Here is how I looked for the share of Cs replaced by K that brings the density of CsF (rock salt) to 3.91 g/cm³, within 0.10 g/cm³. All runs used r2SCAN in VASP 6.6.1. Keep in mind that the calculations can only be done at 0, 25, 50, 75 and 100 %.

I started at 75 %, which gave 3.15 g/cm³. Since the value was too low and a single run gives no direction, I tried 100 % next and got 2.57 g/cm³. A straight line through the last two runs reaches the target at about 42 %. The nearest setting available is 50 %, which gave 3.68 g/cm³. Still short of the target after a step the right way, I tried 25 %, which gave 4.17 g/cm³. Neither of the adjacent settings 25 % and 50 % gets within the tolerance, although 3.91 g/cm³ lies between what they give. The best of them is 50 %, with 3.68 g/cm³. By linear interpolation the target would be reached at about 38 %, which is not one of the available settings.

Below is a table of all the runs described above, in the order I made them.

| share replaced (%) | density (g/cm³) |
|---|---|
| 75 | 3.15 |
| 100 | 2.57 |
| 50 | 3.68 |
| 25 | 4.17 |